### YAs (rock salt): setting the volume per atom by strain along [001] under uniaxial stress

We want to know at what strain along [001] under uniaxial stress the volume per atom of YAs (rock salt) comes to 24.382 Å³, give or take 0.030 Å³. To find out, we run PBE in VASP. You can pick from -2.25, -1.5, -0.75 and 0 %, and no other settings are possible for the runs.

The first run, at −2.25 %, gives 24.295 Å³. The result so far is too low. Since stretching a crystal usually gives it more volume, the next run uses −1.5 %, which gives 24.436 Å³. No available setting hits the target. The settings −2.25 % and −1.5 % are neighbours, and 24.382 Å³ falls between their results without either coming close enough. The best we have is −1.5 %, which gives 24.436 Å³. Interpolating linearly between them, the target would be reached at about −1.79 %.